The aim here is to find the share of Mg replaced by Cd for which MgAg (CsCl type) has a lattice parameter c of 5.810 Å, within 0.006 Å, using PBE calculations in VASP. Runs are limited to 0, 33.3, 66.7 and 100 %, and no intermediate settings are available.

At 100 %, the starting point, the result is 5.895 Å. A value that is too high at the outermost setting leaves only one direction for the search. The next run therefore used 33.3 %, and the value obtained was 5.811 Å. This lies within the tolerance, and the search is complete after two runs in total.